**Which of the films that contain hafnium has the wanted density of states near the Fermi level**

Among 13 films that contain hafnium, we look for one with a density of states near the Fermi level of 0.41 states/eV per atom ± 0.04 states/eV per atom. Candidates are calculated one by one with PBE in VASP. From earlier calculations, the candidates have the following mean nearest-neighbour distances:

```
candidate,crystal structure,film,mean nearest-neighbour distance (Å)
ZrHf2CN2(010),Imm2,9.2 Å,2.20
Hf2AlNi2(100),P4/mbm,7.0 Å,2.56
Zr2HfN3(001),I4/mmm,20.6 Å,2.25
HfVSi4(010),Amm2,3.6 Å,2.46
HfCo2Si2(100),I4/mmm,5.6 Å,2.33
ZrHfN(010),Cmmm,7.7 Å,2.22
Hf5Sn6Pb4(0001),–,"13 Å, Pb at the surface",2.97
Hf2S(10-10),P6_3/mmc,5.9 Å,2.54
HfP(001),rock salt,15.7 Å,2.55
Hf3WO8(100),Cmmm,6.8 Å,1.97
HfNbC2(010),Pmmn,9.1 Å,2.20
HfTi3N4(010),C2/m,4.6 Å,2.06
Hf5Te4(001),I4/m,5.7 Å,2.87
```

In earlier results for films that contain hafnium, mean nearest-neighbour distances and densities of states near the Fermi level mostly rise together. A larger mean nearest-neighbour distance thus suggests a higher density of states near the Fermi level. Hf5Sn6Pb4(0001) is calculated first and gives 0.72 states/eV per atom. Too high, so next a crystal with a smaller mean nearest-neighbour distance: Hf2AlNi2(100), at 2.56 Å. It gives 0.78 states/eV per atom. Against the rule of thumb, the result for Hf2AlNi2(100) lies further from the target. Mean nearest-neighbour distance alone does not decide the outcome, and the search goes on. To lower the result, the next crystal has a smaller mean nearest-neighbour distance: ZrHfN(010), 2.22 Å, giving 0.74 states/eV per atom. To lower the result, the next crystal has a smaller mean nearest-neighbour distance: Hf3WO8(100), 1.97 Å, giving 0.38 states/eV per atom. After four runs, Hf3WO8(100) meets the target with 0.38 states/eV per atom.